The question is which of 10 crystals that contain oxygen has a longitudinal speed of sound of 8.7 km/s, within 0.1 km/s. I calculate the longitudinal speed of sound for one candidate at a time with LDA in the unnamed code.

Known values of the volume per atom, from earlier calculations, for each candidate:

| candidate | structure | volume per atom (Å³) |
|---|---|---|
| CaTi2PbO6 | P4/mmm | 11.36 |
| Cs2RbTaO8 | I-42m | 16.65 |
| HfPbO3 | cubic perovskite | 13.61 |
| YNbSiGeO8 | I-4m2 | 11.14 |
| LaNbSiGeO8 | I-4m2 | 11.87 |
| MgSnO3 | R-3 | 10.98 |
| PbZrO3 | cubic perovskite | 13.87 |
| YScV2O8 | I-4 | 10.61 |
| ScNbSiGeO8 | I-4m2 | 10.51 |
| TiRuPb2O6 | P4/mmm | 11.69 |

Earlier results for crystals that contain oxygen show that those with a larger volume per atom mostly have a lower longitudinal speed of sound. I use this to guide the choice of the next candidate. I start with HfPbO3. Its longitudinal speed of sound comes out as 5.5 km/s. With the result below the target, I go to a smaller volume per atom and calculate YScV2O8 (10.61 Å³). It gives 7.3 km/s. Since the result falls short of the target, I choose ScNbSiGeO8, with a smaller volume per atom of 10.51 Å³. It yields 8.7 km/s. This crystal is the one I was looking for, so the search ends here.